### Finding a given band gap within crystals of three elements

Among 15 crystals of three elements, one with a band gap of 2.179 eV, within 0.200 eV, is sought. Each candidate gets a separate r2SCAN calculation in GPAW. Structures come from a prior relaxation with LDA. Each candidate's mean atomic mass is known in advance and listed below.

```
candidate,structure,mean atomic mass (u)
NiMoSi,half-Heusler,61
Li5AgCl6,C2/m,30
LiAgCl2,I4_1/amd,46
YTi2Ga4,I4/mmm,66
GaAlN2,R3m,31
GaCuSe2,Pmn2_1,73
GaInSb2,P-4m2,107
HfTiO4,I-4m2,48
NaTaO3,cubic perovskite,50
Zn2AsBr,R3m,71
GaAlSb2,P3m1,85
NaInF4,R-3m,36
InBAs2,R3m,69
GaInP2,P-4m2,62
Ga3Sb2As,I-4m2,88
```

In earlier results for crystals of three elements, those with a higher mean atomic mass mostly have a smaller band gap. The choice of candidate follows this trend. The search starts with InBAs2, which gives 0.000 eV. Too low, so the search moves to a lower mean atomic mass and takes LiAgCl2 (46 u), which yields 2.171 eV. That matches the target of 2.179 eV, so this is the crystal sought. The search ends after two runs.